The aim is to find the biaxial strain in the (001) plane that brings the density of ZrSnSe4 (I-4) to 4.366 g/cm³, to within 0.008 g/cm³. Each run is a calculation with r2SCAN in VASP 6.6.1. Calculations are available only at 0, +1, +2 and +3 %.

A first run at 0 % yields 4.420 g/cm³.

So far the value is too high. It is known that stretching a crystal usually lowers its density, and this points to +2 % as the next setting. The calculation there gives 4.342 g/cm³.

The last two runs, joined by a straight line, point to about +1.4 %. The nearest setting on offer is +1 %. It gives 4.380 g/cm³.

The search ends without a match. Between +1 % and +2 %, two adjacent settings, the result crosses the target of 4.366 g/cm³, although neither comes within the tolerance. Of the two, +1 % comes closest with 4.380 g/cm³. Interpolating linearly gives a setting of about +1.4 %.